We searched for the uniaxial strain along z that brings the volume per atom of PbO (P4/nmm) to 18.77 Å³ within 0.02 Å³, using PBEsol in the unnamed plane-wave code. The possible settings are 0, +0.6, +1.2 and +1.8 %, and no others.

At 0 %, the starting value is 18.54 Å³.

The current value is too low. Stretching a crystal usually gives it more volume, so +1.2 % is the next choice, and it gives 18.76 Å³. That matches 18.77 Å³ within tolerance, so the search stops here, after two runs.